Worked exercise: setting the minimum direct gap of MgZnSi2N4 (Pc) through the pressure

Task: find the pressure that gave MgZnSi2N4 (Pc) a minimum direct gap of 6.3 eV, to within 0.1 eV. The calculations were done with HSE06@PBE in GPAW. Before these calculations, the crystal structures had been relaxed with PBEsol. Calculations were limited to the settings 0, 5, 10 and 20 GPa.

The search started with a run at 5 GPa, which gave 5.8 eV. Too low, but one run alone did not reveal which way to move. A run at 20 GPa followed and gave 6.3 eV. With the result inside the tolerance around the target of 6.3 eV, the search finished after two runs.